### Which of the crystals that contain tantalum has the wanted Debye temperature?

The goal here is to find, among 16 crystals that contain tantalum, a crystal with a Debye temperature of 536 K, within 10 K. Each candidate is calculated separately with SevenNet-0 in SevenNet.

From earlier calculations, the candidates have the following values of mean nearest-neighbour distance.

| candidate | structure | mean nearest-neighbour distance (Å) |
|---|---|---|
| TaRhIr2 | P4/mmm | 2.7445 |
| TaV2Co6Ni3 | R-3m | 2.4557 |
| TaNbN2 | Pc | 2.2295 |
| K2TaSbO6 | Fm-3m | 2.1750 |
| Ta2WSi6 | C222 | 2.5648 |
| TaNbMo4 | F-43m | 2.7907 |
| TaRuO4 | P2_1/c | 2.0093 |
| Ta2VN3 | Amm2 | 2.1767 |
| CaTa2O6 | P4_2/mnm | 2.0350 |
| TaHgO3 | cubic perovskite | 2.1798 |
| TaNbW2 | Heusler | 2.8099 |
| Ba2ScTaO6 | P4/mmm | 2.1916 |
| HfTiTaRuO8 | P-1 | 1.9924 |
| TaNbAg2O6 | R3 | 2.0393 |
| TiTa7 | P2/m | 2.8449 |
| Ta3Nb2N5 | P-6m2 | 2.2320 |

Earlier results for crystals that contain tantalum show that those with a larger mean nearest-neighbour distance mostly have a lower Debye temperature. We use this to guide the choice of the next candidate.

1. For K2TaSbO6, the first candidate, the calculated Debye temperature is 584 K.
2. Since the result is above the target, we look for a larger mean nearest-neighbour distance. Ta3Nb2N5, at 2.2320 Å, gives 532 K.

With a result this close to 536 K, this crystal is the answer, found after two runs.